The task is to find the biaxial strain in the (0001) plane at which MgCd2Te2Se (P3m1) has a density of 4.94 g/cm³, to within 0.01 g/cm³. The density is calculated with SevenNet-l3i5+D3(BJ) in SevenNet. Only the settings -1, 0, +1 and +2 % are available for the runs, so the answer has to be one of these.

The first run, at 0 %, gives 5.05 g/cm³. The value so far is too high. Since stretching a crystal usually lowers its density, the next setting to try is +2 %, which gives 4.94 g/cm³. This is within the tolerance of the target, so the search ends here.